The question is at which biaxial strain in the (010) plane the density of AlGaO3 (C2/m) reaches 4.539 g/cm³, within 0.010 g/cm³. Calculations with PBE in the unnamed plane-wave code provide the answer. Calculations are available only at 0, +1.2, +2.4 and +3.6 %, so the search is confined to these settings.

Starting at 0 %, the calculation gives 4.622 g/cm³. Because stretching a crystal usually lowers its density, a result that is too high points to the side of the range where +1.2 % lies, and the run at that setting gave 4.541 g/cm³. This lies within the tolerance, and the search ended there.